Among 13 crystals that contain gallium, a crystal with a lattice thermal conductivity at 300 K of 14 W/(m K) within 1 W/(m K) is sought. The lattice thermal conductivity at 300 K is calculated for one candidate at a time, with PET-MAD-S 1.6 in UPET 0.3.1.

Listed below is the Debye temperature of every candidate, as known from earlier calculations.

| candidate | elastic Debye temperature (K) |
|---|---|
| YGaN2 (P-4m2) | 389.09 |
| Ga2InBi2As (I-4m2) | 197.22 |
| GaIn5SbP5 (Pmm2) | 275.22 |
| Al2Ga2SbAs3 (Amm2) | 320.48 |
| Al3GaInAs5 (R3m) | 328.76 |
| ScGa5N6 (P3m1) | 560.81 |
| GaAgSe2 (I-42d) | 201.22 |
| Al2GaAs2P (I-4m2) | 390.88 |
| AlGa5As2P4 (P3m1) | 390.82 |
| Sc3GaN4 (R-3m) | 763.59 |
| Ga4SbAsP2 (Pmm2) | 337.67 |
| Al2GaP3 (Imm2) | 489.44 |
| Ga4SbAs3 (P-43m) | 304.35 |

A trend is known from earlier results for crystals that contain gallium: a higher Debye temperature mostly goes with a higher lattice thermal conductivity at 300 K. It is applied here to guide the choice. The search starts with Al3GaInAs5, which gives 24 W/(m K). As the last value lies above the target, GaIn5SbP5, with a lower Debye temperature of 275.22 K, follows. It yields 14 W/(m K). The crystal sought is thereby found, and no further candidates are examined.